GaCuSeS (Pmm2): finding the biaxial strain in the (001) plane that gives a chosen mean nearest-neighbour distance

Which biaxial strain in the (001) plane gives GaCuSeS (Pmm2) a mean nearest-neighbour distance of 2.359 Å, within 0.001 Å? To find out, we ran PBE calculations in GPAW 26.7.0 at several settings. The available settings for this search are -2, -1, 0, +1 and +2 %, so the answer has to be taken from these alone.

We begin at 0 %, which yields 2.353 Å. Because stretching a crystal usually moves its atoms apart, a result that is too low tells us which side of the range to try next. We therefore choose +2 % and obtain 2.366 Å. Based on a linear estimate through the last two runs, the target should lie at about +0.9 %. At +1 %, the nearest available setting, the result is 2.359 Å. This lies within the tolerance, which completes the search.